We seek, among 8 nickel-doped crystals that contain rhodium, a crystal whose substitution energy equals -0.08 eV to within 0.02 eV, calculating the substitution energy of each candidate in turn with VASP using PBEsol.

Earlier calculations provide the change in volume per atom for every candidate, as summarised below.

```
candidate  crystal structure                      defect  change in volume (%)
VRh                   P4/mmm  Ni-doped, cell of 32 atoms                -0.766
Rh                       fcc  Ni-doped, cell of 27 atoms                -0.681
Al4RhIr               P4/mmm  Ni-doped, cell of 24 atoms                -0.961
Al4RhRu3               Im-3m  Ni-doped, cell of 32 atoms                -0.543
Al4CuRh                 I422  Ni-doped, cell of 24 atoms                -1.531
Li4RhH4                 I4/m  Ni-doped, cell of 36 atoms                -1.607
CoRh                    R-3m  Ni-doped, cell of 32 atoms                -0.008
Zr2Rh                 I4/mcm  Ni-doped, cell of 24 atoms                -1.002
```

Since earlier results for nickel-doped crystals that contain rhodium show that those with a larger change in volume per atom mostly have a lower substitution energy, the change in volume per atom of each candidate offered a guide to where its substitution energy would lie. The first calculation, for Ni-doped VRh, returns 0.36 eV. Because the last value is too high, Ni-doped CoRh is chosen next for its larger change in volume per atom of -0.008 %, yielding -0.09 eV. This value matches the target of -0.08 eV within the tolerance, so this crystal is the one sought.